Goal for TiW3 (P2/m): find the strain along [001] under uniaxial stress that gives a volume per atom of 15.95 Å³, to within 0.01 Å³. Runs are done in CP2K at the PBE level. The available settings are -1.5, -0.75, 0, +0.75 and +1.5 %, and no others can be run.

Beginning with 0 %, the value comes out at 15.98 Å³. So far the value is too high. Known from physics: stretching a crystal usually gives it more volume. Next run uses -1.5 % and gives 15.91 Å³.

The last two runs, joined by a straight line, put the target near -0.64 %. Next is -0.75 %, the nearest available, with 15.95 Å³. Target reached, and the search ends after three runs.